Which of 12 crystals that contain tin has a shear modulus of 51.8 GPa, within 1.0 GPa? The shear modulus is calculated with r2SCAN in GPAW 26.7.0, one candidate at a time.

For each candidate, the formation energy is known from earlier work. The table collects these results.

```
candidate            formation energy (eV/atom)
GeSnTe2 (P4/mmm)                          −0.10
GeSn (P3m1)                                0.09
Si3Sn (P3m1)                               0.15
KSnSb (P6_3mc)                            −0.43
KSnAs (P6_3mc)                            −0.50
CdSnAs2 (I-42d)                           −0.21
In2CdSnAs2P2 (Fmm2)                       −0.29
LiMgPtSn (F-43m)                          −0.70
SiSn (zinc blende)                         0.14
Sn3TeSeS (P3m1)                           −0.35
Cd2GeSnAsP3 (P1)                          −0.17
LiNi2Sn (Heusler)                         −0.21
```

Earlier results for crystals that contain tin show that those with a higher formation energy mostly have a higher shear modulus. This guides the choice of candidate. The search begins with Cd2GeSnAsP3, which gives a shear modulus of 33.4 GPa. Since the result is too low, Si3Sn comes next. Its formation energy of 0.15 eV/atom is higher. The calculation gives 52.3 GPa. This meets the target of 51.8 GPa, so the search ends here.